At which biaxial strain in the (110) plane does Sr2ZrTiO6 (I4/m) reach a density of 5.30 g/cm³, within 0.02 g/cm³? Runs with rigid-ion Morse in LAMMPS 22 Jul 2025 answer this. The grid of settings is fixed at -3, -1.5, 0, +1.5 and +3 %, so every run has to use one of these.

First run at 0 % gives 5.20 g/cm³.

As stretching a crystal usually lowers its density, a value that is too low calls for a step toward -3 %. That run gives 5.38 g/cm³.

A straight line through the last two runs reaches the target near -1.7 %. Nearest available setting -1.5 % gives 5.30 g/cm³.

The target is met within tolerance after three runs. No further runs.

The table below lists every run from this entry in order of execution.

| strain (%) | density (g/cm³) |
|---|---|
| 0 | 5.20 |
| -3 | 5.38 |
| -1.5 | 5.30 |